The aim is to find the share of In replaced by Ga at which the density of ScInN2 (P3m1) equals 4.656 g/cm³ to within 0.050 g/cm³. Calculations were performed with MACE-MPA-0 in MACE. Calculations are available only at 0, 33.3, 66.7 and 100 %.

Starting at 33.3 %, the calculation gives 4.974 g/cm³.

Since the result exceeds the target and one run does not indicate the direction, a second calculation was made at 0 %. It yields 5.118 g/cm³.

Moving in the opposite direction, to 66.7 %, gives 4.768 g/cm³.

Drawing a straight line through the last two points places the target at about 88 %. The run at 100 %, the nearest available setting, gives 4.526 g/cm³.

The target of 4.656 g/cm³ lies between the results for the neighbouring settings 66.7 % and 100 %, but neither is within the tolerance. The closest is 66.7 %, with 4.768 g/cm³. Linear interpolation between the two results reaches the target at about 82 %.